The pressure at which Al2GaN3 (P4/nmm) attains a prescribed lattice thermal conductivity at 300 K

For Al2GaN3 (P4/nmm), the pressure is to be found at which the lattice thermal conductivity at 300 K equals 29 W/(m K) within 1 W/(m K). To this end, a series of calculations is performed in UPET with PET-OMAD-S. Runs were possible at 0, 5, 10 and 20 GPa only, and the discussion below is confined to these settings.

As a starting point, the calculation at 0 GPa gives 19 W/(m K). With the initial run placed at the end of the range and its result lying below the target, every remaining candidate setting lies on a single side. Of these, 10 GPa is taken next, and it gives 29 W/(m K). This lies within the tolerance, and the search therefore ends after two runs.